**Which pressure gives LiGaTe2 (I-42d) the lattice parameter c we want?**

Using PBEsol in ABINIT 10.8.3, I look for the pressure at which the lattice parameter c of LiGaTe2 (I-42d) equals 11.635 Å, within 0.008 Å. For this exercise, runs are possible at 0, 0.5, 1 and 2 GPa only.

I begin with 0 GPa, which yields 11.784 Å. The value so far is too high. Since pressure usually shortens the lattice parameters, I know which side to search on, and I try 0.5 GPa next. It gives 11.740 Å. According to a linear estimate from the last two runs, about 1.69 GPa should hit the target. The nearest available choice is 2 GPa. It yields 11.631 Å. The result lies within the tolerance, so I am done after three runs.